Among 11 films with (001) faces, one with a band gap of 3.61 eV, within 0.10 eV, is sought. Candidates are calculated one at a time with PBEsol in VASP 6.6.1. Earlier calculations supply the following values of mean nearest-neighbour distance:

```json
[
  {"candidate": "MgSnO3(001)", "crystal structure": "C2/m", "film": "18.1 Å", "mean nearest-neighbour distance (Å)": 1.9652},
  {"candidate": "Na2S(001)", "crystal structure": "Pnma", "film": "16.6 Å", "mean nearest-neighbour distance (Å)": 2.7282},
  {"candidate": "CrGe(001)", "crystal structure": "P2_13", "film": "4.7 Å", "mean nearest-neighbour distance (Å)": 2.2618},
  {"candidate": "Fe2Si(001)", "crystal structure": "I4/mmm", "film": "13.2 Å", "mean nearest-neighbour distance (Å)": 2.3641},
  {"candidate": "GeO2(001)", "crystal structure": "–", "film": "7 Å, Ge at the surface", "mean nearest-neighbour distance (Å)": 1.8330},
  {"candidate": "In2O3(001)", "crystal structure": "C2/m", "film": "13.2 Å", "mean nearest-neighbour distance (Å)": 2.1276},
  {"candidate": "MnZn2Se3(001)", "crystal structure": "–", "film": "8 Å, Zn at the surface", "mean nearest-neighbour distance (Å)": 2.5940},
  {"candidate": "SiO2(001)", "crystal structure": "P4_12_12", "film": "7.0 Å", "mean nearest-neighbour distance (Å)": 1.5850},
  {"candidate": "MnO(001)", "crystal structure": "rock salt", "film": "10.8 Å", "mean nearest-neighbour distance (Å)": 2.1698},
  {"candidate": "ScTaO4(001)", "crystal structure": "P2_1", "film": "10.3 Å", "mean nearest-neighbour distance (Å)": 1.9885},
  {"candidate": "ZrC(001)", "crystal structure": "rock salt", "film": "11.7 Å", "mean nearest-neighbour distance (Å)": 2.2900}
]
```

In earlier results for films with (001) faces, mean nearest-neighbour distance and band gap mostly move in opposite directions, a larger mean nearest-neighbour distance coming with lower values of band gap. The next candidate is chosen accordingly. The search starts with MgSnO3(001): 1.94 eV. The value is too low, so SiO2(001) is tried next for its smaller mean nearest-neighbour distance of 1.5850 Å. It gives 3.56 eV. This is the crystal that was looked for, and the search ends.